### On the biaxial strain in the (0001) plane required for a prescribed mean nearest-neighbour distance of CdHgSeS (P3m1)

We determine the biaxial strain in the (0001) plane at which the mean nearest-neighbour distance of CdHgSeS (P3m1) reaches 2.5377 Å to within 0.0010 Å, using PBEsol+D3(BJ) calculations performed with SIESTA. The set of settings at which runs were possible comprises -2.4, -1.6, -0.8 and 0 % and no others.

At 0 %, the first result is 2.5574 Å. The value obtained so far is too high. Since stretching a crystal usually moves its atoms apart, the next run used -1.6 %, which gave 2.5441 Å. The straight line through the preceding two runs meets the target at roughly -2.37 %. At the nearest available setting, -2.4 %, the result is 2.5373 Å. The value thus meets the target of 2.5377 Å within the stated tolerance, and the search ends here after three runs.